For 9 crystals that contain zinc, the effective hole mass is computed candidate by candidate with LDA in VASP 6.6.1 until one reaches 0.72 mₑ within 0.02 mₑ. The minimum direct gap of the candidates, known from previous calculations, is listed below.

\begin{tabular}{lrr}
\hline
candidate & structure & minimum direct gap (eV) \\
\hline
MgZnO2 & P4/mmm & 3.2 \\
Zn3Te2Se & P3m1 & 0.6 \\
MgZn3Se3S & Pm & 1.5 \\
Mg6ZnS7 & I-4m2 & 3.0 \\
ZnPbS2 & R3m & 1.5 \\
MgZn4CdO6 & R3 & 0.9 \\
ZnTe & zinc blende & 1.3 \\
Zn5Te4S & R3m & 0.5 \\
Mg3Zn5S8 & Pm & 2.3 \\
\hline
\end{tabular}

For crystals that contain zinc, a larger effective hole mass is mostly found together with a larger minimum direct gap, according to earlier results. Candidates are chosen accordingly.

The first candidate, ZnPbS2, gives an effective hole mass of 0.56 mₑ. The last value lies below the target. Moving to a larger minimum direct gap, Mg3Zn5S8 (2.3 eV) is calculated, and 0.47 mₑ is obtained. For Mg3Zn5S8, the deviation from the target increased against expectation. Minimum direct gap alone does not determine the outcome. Since the value is too low, the next candidate should have a larger minimum direct gap. For MgZnO2 (3.2 eV), the result is 0.73 mₑ. The crystal therefore matches the target of 0.72 mₑ within tolerance, after three runs.